This section asks what pressure brings the density of BP (wurtzite) to 3.177 g/cm³. A tolerance of 0.008 g/cm³ applies, and the calculations use LDA in VASP. Calculations are available only at 0, 2.5, 5, 7.5 and 10 GPa.

The first setting tried is 0 GPa. It gives 3.049 g/cm³. Because pressure raises the density, the search can respond to a value that is too low in a definite way. It continues with 2.5 GPa. That run gives 3.091 g/cm³.

A linear estimate from the last two results points to about 7.6 GPa. The closest setting that can be used is 7.5 GPa. It yields 3.172 g/cm³. The target of 3.177 g/cm³ is thus met within the tolerance. The search ends after three runs.